The target was a density of 9.844 g/cm³, within 0.300 g/cm³, among 13 crystals that contain nitrogen. Each candidate was calculated separately with PBE in VASP 6.6.1. The known values of mean atomic mass for the candidates were:

| candidate | structure | mean atomic mass (u) |
|---|---|---|
| Ga4As3N | P-43m | 65 |
| HfMoN2 | P4/nmm | 76 |
| YAlIn2N4 | Pm | 50 |
| MgGe2PbN4 | Cm | 54 |
| TaNbVN3 | Pm | 61 |
| GaInN2 | F-43m | 53 |
| Sc3Al2N5 | C2/m | 26 |
| Al2GaInP2N2 | Pm | 41 |
| AlGaIn2N4 | Aem2 | 48 |
| HfNb2CN2 | I4mm | 67 |
| Hf2CN | Pmmn | 96 |
| Zr3HfMo2N6 | P-3m1 | 61 |
| Sc4InN5 | R3m | 36 |

Earlier results for crystals that contain nitrogen had shown that those with a higher mean atomic mass mostly had a higher density. This guided the choice of candidates.

Sc3Al2N5 was calculated first and gave 4.136 g/cm³. Since the value was below the target, the search moved to a higher mean atomic mass with TaNbVN3, at 61 u, which gave 9.911 g/cm³. This crystal was the one sought, and no further candidates were examined.